**How we set the lattice parameter c of MnFeH2O4 (Pmc2_1) by changing the pressure**

The question was at which pressure the lattice parameter c of MnFeH2O4 (Pmc2_1) would reach 9.80 Å, within 0.01 Å, and we answered it with SevenNet-0 calculations in SevenNet 0.13.0. Only the settings 0, 2, 4 and 6 GPa are admissible for the calculations.

Our first try was at 0 GPa, which came out at 9.92 Å. Since pressure usually shortens the lattice parameters, and our value was too high, we went to 4 GPa next. It came out at 9.83 Å. The linear estimate from the last two runs put the target at about 5.3 GPa, so we went to 6 GPa, the nearest available setting. That gave 9.80 Å. That landed within the tolerance, which ended the search.